This search determines the biaxial strain in the (0001) plane that gives NaSb3O9 (P6/mmm) a density of 4.728 g/cm³ within 0.020 g/cm³. Each run is a PBE calculation in Quantum ESPRESSO 7.5. Results can be obtained for -2, -1, 0, +1 and +2 %, and for no setting in between or beyond.

The initial run is at 0 %. It gives 4.566 g/cm³.

The last result is too low. Given that stretching a crystal usually lowers its density, the search moves to -2 %. This setting yields 4.741 g/cm³.

With this result the target of 4.728 g/cm³ is met within the tolerance, after two runs in total.

Exactly 4.728 g/cm³ would correspond to about -1.85 %, by interpolation between runs.